The goal is to find the biaxial strain in the (001) plane that gives GaIn3P4 (Amm2) a maximum zone-centre phonon frequency without LO shift of 336.3 cm⁻¹, within 0.4 cm⁻¹. Calculations with PBEsol in VASP are used for this. We were limited to runs at 0, +0.75, +1.5 and +2.25 %.

A first run is made at 0 %. It gives 339.2 cm⁻¹. A value above the target at the end of the range leaves only one direction open. The run with +0.75 % comes next and gives 336.5 cm⁻¹. The result matches 336.3 cm⁻¹ within the tolerance. So the search stops after two runs.